Using PBE in CP2K, the effective electron mass of 10 crystals that contain nitrogen is calculated one candidate at a time until one lies within 0.009 mₑ of 0.301 mₑ. Before these calculations, all structures had been relaxed with LDA. The table below lists the minimum direct gap of each candidate from earlier calculations.

| candidate | structure | minimum direct gap (eV) |
|---|---|---|
| Sc3In2N5 | Immm | 1.07 |
| TaNO | P2_1/c | 2.22 |
| Al4GaInN6 | P3m1 | 1.63 |
| Al3GaInN5 | R3m | 3.18 |
| GeSn2N4 | P2_1/m | 0.89 |
| YSc3In2N6 | C2/m | 0.64 |
| SiGeN2O | Cm | 3.78 |
| YAlGaN3 | P3m1 | 1.46 |
| Hf3GeSn4N8 | Pm | 1.68 |
| Sc3GaIn2N6 | C2/m | 0.85 |

For crystals that contain nitrogen, earlier results indicate that the effective electron mass is mostly larger where the minimum direct gap is larger. The choice of candidates follows this. The search begins with Hf3GeSn4N8. Its effective electron mass is 0.448 mₑ. This is too high, so a crystal with a smaller minimum direct gap is next: Sc3GaIn2N6, with a minimum direct gap of 0.85 eV. It gives 0.242 mₑ. Joining the last two results by a straight line gives about 1.09 eV as the minimum direct gap for the target. Sc3In2N5, with 1.07 eV, is nearest among those left and gives 0.300 mₑ. This result lies within the tolerance, so this crystal is the one looked for.